Calculations with PBEsol in the unnamed code are used to find the pressure at which Ca3P2 (Pm-3m) has a band gap of 0.70 eV, to within 0.02 eV. No settings other than -2, -1, 0, 0.3, 0.7, 1.5, 3, 5 and 7.5 GPa were considered in the runs.

A first run at 0 GPa gives 0.38 eV. As the result is too low and its dependence on the setting is not yet known, 1.5 GPa is tried as a second point. It yields 0.46 eV.

A linear estimate from the last two runs places the target at about 6.00 GPa, so the nearest available setting, 5 GPa, is used. It gives 0.62 eV. The target is estimated at about 6.75 GPa by a straight line through the last two points. A run at 7.5 GPa, the nearest available setting, gives 0.71 eV. The target is thus met within the tolerance after four runs.